At which share of Te replaced by Se does the lattice parameter b of WMoTe4 (single layer) come to 6.051 Å, within 0.020 Å? Calculations with PET-OMAD-S in UPET are used to answer this. The available settings are limited to 0, 25, 50, 75 and 100 %.

At 50 %, the first calculation gives 6.210 Å. Too high so far. To find out which way to go, a second run is made at 0 %, with the result 6.263 Å. Reversing direction, the next run is at 100 % and yields 5.879 Å. The next run is placed at 75 %, between 50 % and 100 %, whose results enclose the target. It gives 6.050 Å. The value falls inside the tolerance, which ends the search. The exact target of 6.051 Å lies at about 74.8 % when interpolated between the runs.